In2S3 (R-3c): finding the strain along [0001] under uniaxial stress that gives the wanted minimum direct gap

Goal: a minimum direct gap of 1.19 eV for In2S3 (R-3c), within 0.01 eV, by adjusting the strain along [0001] under uniaxial stress. Calculations: r2SCAN, VASP 6.6.1. Runs are possible at -0.75, 0, +0.75 and +1.5 % and at no other settings.

Starting at 0 %, I get 1.23 eV.

Since the result is too high and I could not yet tell which way to move, I tried +0.75 %: 1.19 eV.

That is within the tolerance, so the search ends here.